### Matching a target electronic permittivity in HfS2 (CdI2 type) by varying the strain along [1-100] under uniaxial stress

The strain along [1-100] under uniaxial stress is sought at which the electronic permittivity of HfS2 (CdI2 type) reaches 9.032, within 0.030. This is answered by calculations with PBE+D3(BJ) in VASP. The runs are limited to -2, -1, 0, +1 and +2 %.

The starting point is +2 %. There, 8.822 is found.

Too low a value was returned by the first run. That run had been made at an extreme setting. For this reason the remaining candidates all lie on one side, and 0 % is taken next. The result is 9.031.

This lies within the tolerance of the target. The search is finished after two runs.